To find the biaxial strain in the (10-10) plane at which LuScTi2O6 (P-3m1) attains a density of 5.549 g/cm³, within 0.006 g/cm³, we performed a series of SevenNet-l3i5 calculations with SevenNet. Since runs are possible only at 0, +0.8, +1.6 and +2.4 %, the answer is restricted to these values.

Starting at 0 %, we obtain 5.680 g/cm³. It is known that stretching a crystal usually lowers its density. As the current result was too high, this pointed to +1.6 % as the next setting, and the run there gave 5.593 g/cm³.

The straight line defined by the last two results crosses the target at approximately +2.41 %, so the next run was made at +2.4 %, the nearest available setting. It yields 5.550 g/cm³. This value lies within the tolerance, so the search was complete after three runs.

All calculations referred to in the preceding paragraphs are gathered in the table below, listed chronologically.

```
strain (%)  density (g/cm³)
0                     5.680
1.6                   5.593
2.4                   5.550
```